Searching crystals that contain magnesium for a chosen volume per atom

One by one, 10 crystals that contain magnesium are calculated with PET-OMat-S in UPET, with the goal of finding a volume per atom of 25.42 Å³ within 0.60 Å³. For every candidate, the mean atomic mass is known in advance and is given in the following table.

<table>
<tr><th>candidate</th><th>structure</th><th>mean atomic mass (u)</th></tr>
<tr><td>MgZnTeSe</td><td>R3m</td><td>74.06</td></tr>
<tr><td>MgHf2IN3</td><td>P4/mmm</td><td>78.60</td></tr>
<tr><td>Sr2MgWO6</td><td>I4/m</td><td>47.94</td></tr>
<tr><td>Mg3Cu3Bi4</td><td>P-43m</td><td>109.95</td></tr>
<tr><td>MgMnF6</td><td>Fm-3m</td><td>24.15</td></tr>
<tr><td>MgBeCd2S4</td><td>P3m1</td><td>48.30</td></tr>
<tr><td>Mg4TeSe2S</td><td>Pm</td><td>51.85</td></tr>
<tr><td>MgCd5S6</td><td>P3m1</td><td>64.89</td></tr>
<tr><td>MgMn6InC2</td><td>Fm-3m</td><td>49.28</td></tr>
<tr><td>MgTi2</td><td>P6_3/mmc</td><td>40.01</td></tr>
</table>

Earlier results give a useful pointer here: among crystals that contain magnesium, those with a higher mean atomic mass tend, in most cases, to have a larger volume per atom as well.

The search starts with MgMnF6, whose volume per atom is found to be 14.14 Å³. This is too low, so a crystal with a higher mean atomic mass is chosen next: MgCd5S6, with a mean atomic mass of 64.89 u. It gives 25.66 Å³. Since this result falls within the tolerance, this is the crystal that was sought, found after two runs.